## Screening of crystals of four elements for a specified band gap

This memo sets out a search among 11 crystals of four elements for a band gap of 5.252 eV within 0.100 eV, calculating one candidate at a time with PBE0@PBE in GPAW. The crystal structures were relaxed beforehand with PBEsol.

The mean atomic mass of each candidate is already known and is listed below.

```
candidate            mean atomic mass (u)
Mg4Te2SeS (Pmm2)                     57.9
ZrAl2PbO6 (P4/mmm)                   44.8
SiGeSnN4 (Pm)                        39.4
MgZn4CdTe6 (C2)                      97.0
BaSrZr2O6 (Fm-3m)                    50.3
MgZnCd2Te4 (P222_1)                 103.1
Ga2In2AsP3 (Amm2)                    67.1
AlGa2AsP2 (I-4m2)                    50.5
K6BiSbO8 (P2)                        43.3
Al2GaInO6 (Cm)                       33.5
Ca2ZrSnO6 (Pm)                       38.6
```

Earlier results for crystals of four elements show that those with a higher mean atomic mass mostly have a smaller band gap. This guides the choice of candidates.

Starting with SiGeSnN4, the band gap comes out at 3.612 eV. The value falls short of the target. We therefore moved to Al2GaInO6, whose mean atomic mass is lower at 33.5 u, and obtained 5.233 eV. That identifies the crystal sought. The search is complete after two runs.